Which of 13 single layers that contain oxygen has a work function of 4.39 eV, within 0.10 eV? The work function is calculated for one candidate at a time, with rev-vdW-DF2 in VASP. The table below gives the mean nearest-neighbour distance for each candidate. The values come from earlier calculations.

```
candidate	mean nearest-neighbour distance (Å)
PdWO4	1.949
CuO2	1.929
CuSn2O3	2.150
TiBrO	2.215
TaMoO4	2.053
FeClO	2.049
CoO2	1.868
IrO2	2.027
MnOF	1.897
CoI2O8	1.827
In2O	2.444
VClO	2.083
TiClO	2.128
```

We choose by mean nearest-neighbour distance. For single layers that contain oxygen, a larger mean nearest-neighbour distance has mostly gone with a smaller work function. First candidate: VClO. Result: 5.36 eV. Above the target. The next candidate, CuSn2O3, has a larger mean nearest-neighbour distance of 2.150 Å. It gives 4.42 eV. So this is the crystal we wanted. It meets 4.39 eV.